SiGePbC (P3m1): pressure required for a specified volume per atom

For SiGePbC (P3m1), the pressure is varied until the volume per atom reaches 20.4 Å³ within 0.1 Å³. All runs use rev-vdW-DF2 in VASP 6.6.1. The set of permitted settings is limited to 0, 1.5, 3 and 6 GPa.

A first calculation at 1.5 GPa gives 19.9 Å³.

0 GPa is chosen next because the value is too low and pressure lowers the volume per atom. The calculation returns 20.4 Å³. The result matches the target 20.4 Å³ within the tolerance, so no further runs are needed.